Among 14 elemental crystals, the search looks for one with a Debye temperature of 551.7 K, within 10.0 K. Each candidate is calculated separately with LDA in SIESTA 5.4.2.

Values of the mean nearest-neighbour distance, known from earlier calculations, are available for every candidate:

```
candidate     mean nearest-neighbour distance (Å)
Re (fcc)                                   2.7298
Nb (Fd-3m)                                 2.8251
Tc (fcc)                                   2.7010
Fe (bcc)                                   2.3890
Ge (Pm-3m)                                 2.6731
Rh (fcc)                                   2.6580
Se (P3_121)                                2.5085
Si (Cmcm)                                  2.3359
Al (hcp)                                   2.8111
In (hcp)                                   3.2676
Si (Pm-3m)                                 2.5046
Mg (fcc)                                   3.1282
Mo (bcc)                                   2.6995
Si (diamond)                               2.3462
```

The choice of candidate follows a trend from earlier results for elemental crystals: where the mean nearest-neighbour distance is larger, the Debye temperature is mostly lower. Calculation of Nb comes first and gives 305.1 K. Since the value is below the target, a crystal with a smaller mean nearest-neighbour distance is chosen next. This is Fe, at 2.3890 Å, and it gives 554.4 K. The target is met by Fe, at 554.4 K, after two runs.